**Picking a crystal from crystals that contain gallium by its formation energy**

Goal: find which of 15 crystals that contain gallium comes to a formation energy of −2.77 eV/atom, within 0.10 eV/atom. I ran MACE-MPA-0 in MACE, one candidate after another. The mean nearest-neighbour distance of each candidate is already known from earlier calculations, and I list it in the table below.

```
candidate,structure,mean nearest-neighbour distance (Å)
Mg2Al2GaInO8,Pm,1.94
Zr4Al3Ga,Pmmm,2.98
GaIn4Sb3As2,R3m,2.72
ScGaO3,R-3c,1.88
AlGa3In2N6,P31m,1.97
CsGaS2,C2/c,2.67
Ta2Ga3Ag3,P-4m2,2.79
Sc7Ga5Ge6O30,P1,1.87
YGaSb2,P3m1,2.78
ScGaBN3,P3m1,1.79
Ba2TaGaO6,P4/mmm,2.17
Ta12Ga3Ge,Fm-3,2.60
GaInTe2,I222,2.91
Ga3In2As3N2,Imm2,2.31
Ga2CdBi2,Cmmm,2.95
```

Among crystals that contain gallium, a larger mean nearest-neighbour distance has mostly gone with a higher formation energy in earlier results, so I let that guide which candidate to try.

I began with Zr4Al3Ga and got −0.47 eV/atom.

To bring the value down I chose Ba2TaGaO6, with a smaller mean nearest-neighbour distance (2.17 Å). It gives −2.82 eV/atom.

That matches the target of −2.77 eV/atom within the tolerance, so this crystal is the one, found after two runs.